### Finding the right strain along [111] under uniaxial stress for a chosen volume per atom in Ba2ZrPbO6 (Fm-3m)

At which strain along [111] under uniaxial stress does the volume per atom of Ba2ZrPbO6 (Fm-3m) reach 15.03 Å³, within 0.01 Å³? Calculations with PBEsol in the unnamed plane-wave code can answer this. Runs were possible at a fixed set of settings only. These were -1, -0.5, 0, +0.5 and +1 %.

A first calculation at 0 % gives 15.06 Å³.

It is known that stretching a crystal usually gives it more volume. With the value too high, the search turns to -1 %. The result there is 15.00 Å³.

Draw a straight line through the last two points. It reaches the target near -0.50 %. At -0.5 %, the nearest option, the result is 15.03 Å³.

That meets the target of 15.03 Å³, so the search is over.

The table below lists every run described above, in the order they were made.

```
strain (%),volume per atom (Å³)
0,15.06
-1,15.00
-0.5,15.03
```